Calculations with rev-vdW-DF2 in VASP 6.6.1 are used to determine the strain along [010] under uniaxial stress at which MnPS3 (C2/m) has a band gap of 0.933 eV, within 0.005 eV. Calculations are available only at -1.5, -0.75, 0, +0.75 and +1.5 %, so the question can be answered only for these settings.

For the first run, at -1.5 %, the value obtained is 0.879 eV.

Because the opening run at the extreme end of the range already produced a value below the target, the search could move in one direction only. At 0 % the result was 0.930 eV.

That value is acceptable, and the search is complete.